## Search among crystals that contain titanium for a target band gap

Among 14 crystals that contain titanium, one with a band gap of 2.711 eV, within 0.100 eV, was sought. Each candidate was calculated in turn with HSE06 in VASP. The structures used here had first been relaxed with r2SCAN. The mean atomic mass of every candidate was already known and is listed below.

```
candidate   structure  mean atomic mass (u)
HfTiSe4        P2_1/m                 90.37
Ba2ZrTiSe6      Fm-3m                 88.76
Mg2TiSiO6          R3                 22.06
ZrHf2TiO8        C222                 52.01
TiSnF6          Fm-3m                 35.07
BaTi2SnO6        Amm2                 44.78
TiNiO3            R3c                 30.91
TiAlIrRu        F-43m                 92.03
HfTiSn2O6       Fm-3m                 55.98
SrCaTiSnO6       Pmmm                 39.03
ZrHfTiSiO8         P2                 39.47
Ti2CN4          P-3m1                 23.40
TiGeO4           Pmmm                 30.75
TiO2         I4_1/amd                 26.62
```

The choice of the next candidate was guided by earlier results for crystals that contain titanium: in these, a higher mean atomic mass was mostly found together with a smaller band gap.

The search started from ZrHf2TiO8, which gave 4.564 eV. The value exceeded the target, so the search moved to a higher mean atomic mass, taking Ba2ZrTiSe6 (88.76 u). It gave 0.282 eV. To raise the value, a lower mean atomic mass was needed. HfTiSn2O6, with a mean atomic mass of 55.98 u, came next and gave 2.713 eV. This crystal satisfied the target within the tolerance, and no further candidates were checked.